### Matching a required formation energy within crystals of space group Imma

The task is to identify which of 12 crystals of space group Imma reaches a formation energy of -0.748 eV/atom within 0.060 eV/atom. Calculations with r2SCAN in VASP treat one candidate at a time.

The table below lists each candidate together with its mean atomic mass, which is known beforehand.

| candidate | mean atomic mass (u) |
|---|---|
| ZrSnS4 | 56 |
| WMo | 140 |
| TiSnS4 | 49 |
| LaZn2 | 90 |
| GeSnTe2 | 112 |
| LaGa2 | 93 |
| Al2CdS2O2 | 37 |
| Mg3ZnTeSe3 | 63 |
| CrWO6 | 41 |
| K2Mg2SbAs | 54 |
| HfSnS4 | 71 |
| PdSnS2 | 72 |

Among crystals of space group Imma, a higher mean atomic mass mostly goes with a higher formation energy, according to earlier results. The search makes use of this. For WMo, the first candidate, the calculation gives -0.005 eV/atom. This result is too high, so the next candidate has a lower mean atomic mass: LaGa2, with 93 u. It gives -0.714 eV/atom. This is the crystal that was looked for, and the search ends.